### Screening of crystals of space group Im-3m for a target volume per atom

Among 13 crystals of space group Im-3m, the aim was to find one with a volume per atom of 13.92 Å³ within 1.00 Å³. The volume per atom was calculated for one candidate at a time with PBE in VASP. The mean atomic mass was already known for every candidate and is listed below.

```
candidate  mean atomic mass (u)
Si7N                      26.33
Si4C                      24.87
PdC3                      35.61
TiTa4                    154.33
As4S                      66.35
BeH4                       2.61
Cd3O2                     73.85
Si6Sn                     41.03
B6N                       11.27
Hf3B5                     73.69
TlRh4                    123.20
CdTe4                    124.56
Si3F                      25.81
```

Among crystals of space group Im-3m, earlier results showed that the volume per atom was mostly larger where the mean atomic mass was higher, and candidates were chosen accordingly.

The search began with Si3F, which gave 14.98 Å³. As the last result was too high, the search moved to a lower mean atomic mass and took Si4C (24.87 u), giving 13.71 Å³. This crystal was therefore the one sought, and the search ended.